### Searching crystals of space group Cm for a given band gap

Which of 14 crystals of space group Cm has a band gap of 1.66 eV, within 0.10 eV? I worked through them one at a time with MS2 calculations in GPAW. The crystal structures come from a prior r2SCAN relaxation. For each candidate I already had the mean atomic mass, shown in this table.

| candidate | mean atomic mass (u) |
|---|---|
| Al8AsP7 | 31.72 |
| NbWSi3Ge | 72.27 |
| Sc2AlGaO6 | 28.26 |
| TaNb2W3C5 | 88.94 |
| Sc3Al2InN6 | 32.31 |
| Al4In2As3P3 | 54.60 |
| In2SiGeO7 | 40.21 |
| AlGa6InN8 | 42.01 |
| Ga8AsP7 | 53.10 |
| AlGa2In2AsP4 | 59.49 |
| Al5Sb2P3 | 47.14 |
| ScInN2 | 46.95 |
| ScZnCuSe3 | 68.47 |
| In8AsP7 | 75.64 |

Earlier results for crystals of space group Cm suggest that the band gap is mostly smaller when the mean atomic mass is higher. That guided my choice.

For Al8AsP7, my first candidate, the band gap is 1.87 eV. Since the value is too high, the next choice is Sc3Al2InN6, whose mean atomic mass is higher at 32.31 u. The result is 1.59 eV. This crystal is the one I was searching for.